The target is a mean nearest-neighbour distance of 2.99 Å for AgSn2 (P6/mmm), with a tolerance of 0.01 Å, and the setting to be varied is the pressure. The calculations are done with PBE in ABINIT 10.8.3. Only the settings 0, 2, 4 and 6 GPa are available for the runs.

The first calculation, at 6 GPa, gives 2.97 Å. Pressure usually brings the atoms closer together, as is known from physics. With the current value too low, this fixes the side on which the next setting lies, and 4 GPa was therefore run. Its result was 3.00 Å. This result lies close enough to the target, so no further runs are needed. A closer estimate follows from interpolating between the runs, which gives about 4.67 GPa for exactly 2.99 Å.